Searching among crystals of space group P-3m1 for a target volume per atom

This part of the report searches 15 crystals of space group P-3m1 for one with a volume per atom of 19.04 Å³, within 0.60 Å³, and the volume per atom of each candidate is calculated in turn with MACE-MPA-0 in MACE 0.3.16. Each candidate is listed below together with its mean atomic mass, which was known in advance.

```
candidate   mean atomic mass (u)
Ta2NbSiC2                   84.5
NiCuSb2                     91.4
CoNiAs2                     66.9
TaMnP2                      74.5
ScCrAu2O4                   69.4
Hf5NbC4                    103.3
Na2AgI3                     89.1
In2Au3                     164.1
BaSrO2                      64.2
TiMoN2                      43.0
Re2WO9                      58.4
PtRu5                      116.7
Ba2SrHf3O9                  69.4
Mg3Te2Se                    67.8
La2LuAl3O9                  45.2
```

The choice of candidates was guided by earlier results for crystals of space group P-3m1, which show that those with a higher mean atomic mass mostly have a larger volume per atom as well.

Starting with Na2AgI3, the volume per atom comes out as 32.77 Å³. This is too high, so the next candidate should have a lower mean atomic mass: TiMoN2, with a mean atomic mass of 43.0 u, which gives 9.87 Å³. Drawing a straight line through the last two results, the target would be reached at a mean atomic mass of about 61.5 u, so the nearest remaining candidate, BaSrO2 (64.2 u), was calculated next and gives 19.57 Å³. This meets the target of 19.04 Å³ within the tolerance, so the search ends with this crystal after three runs.